**Selecting from boron-doped crystals by maximum gap near the Fermi level**

Among 11 boron-doped crystals, the aim is to find a crystal with a maximum gap near the Fermi level of 3.1 eV, within 0.1 eV. Each candidate is calculated in turn, using r2SCAN+D3(BJ) in the unnamed plane-wave code.

The following table gives the distance to the site's neighbours of the candidates, taken from calculations made earlier.

| candidate | crystal structure | defect | mean distance to neighbours (Å) |
|---|---|---|---|
| GeN2 | Pa-3 | B-doped, cell of 24 atoms | 1.41 |
| SiS2 | P2_1/c | B-doped, cell of 36 atoms | 1.93 |
| SnS2 | CdI2 type | B-doped, cell of 27 atoms | 2.36 |
| Ge3N4 | P31c | B-doped, cell of 28 atoms | 1.60 |
| LiNbO3 | R3c | B-doped, cell of 40 atoms | 2.15 |
| Mg2SiSnO6 | R3 | B-doped, cell of 40 atoms | 2.17 |
| Mg4CdO5 | I4/m | B-doped, cell of 40 atoms | 2.00 |
| SnC | P6_3mc | B-doped, cell of 36 atoms | 2.21 |
| InAs | zinc blende | B-doped, cell of 32 atoms | 2.16 |
| Sb2Te3 | R-3m | B-doped, cell of 35 atoms | 3.15 |
| CaZnC2O6 | R-3 | B-doped, cell of 40 atoms | 1.36 |

The choice is guided by earlier results for boron-doped crystals, where the maximum gap near the Fermi level is mostly smaller when the distance to the site's neighbours is larger. Starting the search, B-doped Mg4CdO5 is calculated first and gives 2.5 eV. The result falls short of the target, so the search moves to B-doped SiS2, whose distance to the site's neighbours of 1.93 Å is smaller. It gives 3.1 eV. This crystal satisfies the target within the tolerance, which ends the search after two runs.